# Determination of the biaxial strain in the (0001) plane giving a set volume per atom for MoTeSe (P6_3mc)

Task: find the biaxial strain in the (0001) plane at which MoTeSe (P6_3mc) has a volume per atom of 21.35 Å³ (tolerance 0.05 Å³). Method: LDA, in Quantum ESPRESSO. Given: calculations can be carried out at -1.6, -0.8, 0, +0.8 and +1.6 % and at no intermediate or further setting.

First run, at 0 %: 21.59 Å³. The value is too high. Given that stretching a crystal usually gives it more volume, the appropriate next setting is -1.6 %. The run with -1.6 % gives 21.08 Å³.

A straight line through the last two runs reaches the target at about -0.75 %. The nearest available setting is -0.8 %, which gives 21.33 Å³. The target is 21.35 Å³, and this result is within the tolerance. Total: three runs.